Dependence of the strain normal to the plane of YS (rock salt) on the biaxial strain in the (001) plane

This section determines the biaxial strain in the (001) plane that brings the strain normal to the plane of YS (rock salt) to 0.294 %, to within 0.030 %, using PBEsol as implemented in the unnamed code. Calculations are available only at the settings -1.6, -0.8, +0.8 and +1.6 %.

A first calculation at +0.8 % gives a value of -0.149 %.

At this stage the value was too low. It is known that a crystal that is stretched in a plane usually gets thinner across it. The search therefore turned to -0.8 %, and the result was 0.143 %.

From the last two runs, a linear estimate puts the target at roughly -1.63 %. At -1.6 %, the nearest setting available, the result is 0.294 %.

The result falls within the tolerance, which ends the search after three runs.

All of the runs described so far are collected in the following table in the order in which they were made.

```
strain (%)  normal strain (%)
0.8                    -0.149
-0.8                    0.143
-1.6                    0.294
```